Among 12 crystals of four elements, which one has a mean nearest-neighbour distance of 1.930 Å (within 0.020 Å)? We compute candidates singly with rigid-ion Morse in LAMMPS.

We start from the known mean atomic mass of all candidates:

| candidate | structure | mean atomic mass (u) |
|---|---|---|
| Li2TiCoO4 | C2/m | 23 |
| MgZrAl2O6 | R32 | 27 |
| CaSc2ZrO6 | P2_1/c | 32 |
| BaZrFe2O6 | R3 | 44 |
| TiSi2GeO8 | P-1 | 25 |
| Si2GeSnO8 | P-4m2 | 31 |
| TiZn4SiO8 | F-43m | 33 |
| Ba3ZrSn2O9 | Cmmm | 59 |
| Zr4Ti3SnO16 | Pmm2 | 37 |
| Ba4TiSn3O12 | Im-3m | 57 |
| Zn4SiGeO8 | I-4 | 35 |
| TiSi2GeO8 | Pm | 25 |

Earlier results on crystals of four elements guide the search. In that group, crystals whose mean atomic mass is higher mostly have a larger mean nearest-neighbour distance.

The first candidate is Ba3ZrSn2O9, and its mean nearest-neighbour distance comes out as 2.234 Å. Too high, so we turn to a lower mean atomic mass and pick Zr4Ti3SnO16 (37 u). The result is 2.021 Å. A straight line through the last two results places the target at a mean atomic mass of about 28 u. Among the remaining candidates, MgZrAl2O6 comes nearest, with 27 u, and gives 1.917 Å. This meets the target 1.930 Å, so this crystal is the one we look for. The search ends after three runs.